## Finding the biaxial strain in the (001) plane at which Ga7SbAs6 (I-4m2) has a given strain normal to the plane

Find the biaxial strain in the (001) plane for which the strain normal to the plane of Ga7SbAs6 (I-4m2) equals −1.458 %, within 0.100 %. The calculations use PBEsol and run in VASP. The allowed settings are -1.6, -0.8, +0.8 and +1.6 %. We cannot run a calculation at any other setting.

The first setting is −0.8 %. The value there is 0.721 %. The value so far is too high. We know that a crystal that is stretched in a plane usually gets thinner across it. So the next setting is +1.6 %, on the side this points to. It gives −1.476 %. This value is close enough to the target of −1.458 %. The search stops here. Between the runs, interpolation puts the exact value of −1.458 % at about +1.580 %.